Which biaxial strain in the (010) plane gives MgSiN2 (Pna2_1) a density of 3.041 g/cm³, within 0.006 g/cm³? Each run is a PET-OMat-S calculation in UPET. Calculations can be done at 0, +1, +2 and +3 % only.

Run 1 at 0 % yields 3.075 g/cm³.

The last result is too high, and stretching a crystal usually lowers its density. The next run therefore uses +2 % and gives 2.999 g/cm³.

On a straight line through the last two runs, the target falls at about +0.9 %. The run at +1 %, closest to that, gives 3.038 g/cm³.

This meets the target within the tolerance, and no further runs are needed.